This search looked for the strain along [010] under uniaxial stress at which CrB (Cmcm) had a uniaxial stress of 10.1 GPa, within 1.0 GPa. All runs used PBEsol in SIESTA. Runs were limited to -2, -1, +1 and +2 %, and the answer was sought among these settings only.

We started at -2 %, which gave -11.8 GPa.

The value at that point was too low. Since more stretching needs more tensile stress, the next run used -1 %, which gave -5.7 GPa.

Drawing a straight line through the last two results gave about +1.6 % for the target. The run at +2 %, the nearest possible setting, gave 10.3 GPa.

This was within the tolerance, and the search ended there.